# Search over biaxial strain in its plane for a target band gap of Bi2Te2Se (single layer)

Calculations with PBEsol in GPAW are used to find the biaxial strain in its plane at which the band gap of Bi2Te2Se (single layer) comes to 0.692 eV, within 0.009 eV. The choice of setting is confined to 0, +0.8, +1.6 and +2.4 %, as runs cannot be performed anywhere else.

A first run was made at 0 %, giving 0.811 eV.

As the value from the first run, made at the edge of the available settings, was too high, only settings on one side are left to be considered. The run with +0.8 % gives 0.781 eV.

The direction of the last step was correct, but it did not go far enough. At +2.4 %, further on, 0.628 eV was obtained.

A straight line through the last two runs reaches the target at about +1.73 %. The nearest available setting, +1.6 %, was run next and gave 0.698 eV.

This agrees with the target of 0.692 eV within the tolerance. The search is therefore completed, after four runs.